**Adjustment of strain along [001] under uniaxial stress toward a set band gap for CsLaSn2O6 (P4/mmm)**

The aim was to find the strain along [001] under uniaxial stress at which the band gap of CsLaSn2O6 (P4/mmm) reached 0.868 eV, within 0.007 eV. Calculations with BLYP in SIESTA were used. All structures were taken from prior relaxations with r2SCAN. Runs were possible only at -1.5, -1, -0.5 and 0 %.

The first run, at -0.5 %, gave 0.818 eV. One run below the target left the direction open, so the next was made at -1.5 %. It gave 0.901 eV.

A linear estimate from the last two runs put the target near -1.10 %. The run at -1 %, the closest setting available, gave 0.864 eV. This was within the tolerance, and the search for 0.868 eV ended after three runs.